The aim here is to find the pressure at which CsW2N6 (Fd-3m) has a density of 6.95 g/cm³, within 0.03 g/cm³. The calculations use PBE in VASP. Keep in mind that results exist only at 0, 2.5, 5, 7.5 and 10 GPa.

A first calculation at 0 GPa comes out at 6.26 g/cm³. So far the result is too low. We know that pressure raises the density, so the search moves to 2.5 GPa. That run gives 6.43 g/cm³.

A linear estimate from the last two runs points to about 10.1 GPa. We use 10 GPa, the closest setting available, and get 6.94 g/cm³. That result is within the tolerance, which ends the search.

All runs mentioned so far are collected below, in the order they were carried out.

| pressure (GPa) | density (g/cm³) |
|---|---|
| 0 | 6.26 |
| 2.5 | 6.43 |
| 10 | 6.94 |